The task is to find, among 13 crystals that contain indium, one whose mean nearest-neighbour distance is 1.96 Å within 0.03 Å. Candidates are calculated one by one with PET-MAD-S 1.6+D3(BJ), using UPET.

The table below lists the mean atomic mass of each candidate, which is already known.

```
candidate  structure  mean atomic mass (u)
Ga3InP4        P-43m                  56.0
InBAsN         P-6m2                  53.6
Ga2InAs3          Cm                  79.8
Ga7InN8         P3m1                  44.7
Ga5InN6           R3                  45.6
In4TeSeS2       P3m1                  91.2
In4SbAsP2       Pmm2                  89.7
Ga3InSe4          Cm                  80.0
GaInSbP       Pmc2_1                  84.3
YGa3In2N6       P3m1                  51.0
Ga5InAsP5       P3m1                  57.8
InCuSe2        I-42d                  84.1
In5As4P          I-4                  90.5
```

Previous results for crystals that contain indium indicate that a higher mean atomic mass mostly comes with a larger mean nearest-neighbour distance. Candidates are chosen with this in mind.

A first calculation, for YGa3In2N6, yields a mean nearest-neighbour distance of 2.00 Å. With the last value too high, Ga5InN6 is taken next, as its mean atomic mass (45.6 u) is lower. The calculation yields 1.96 Å. That matches the target of 1.96 Å within the tolerance, so this is the crystal that was looked for.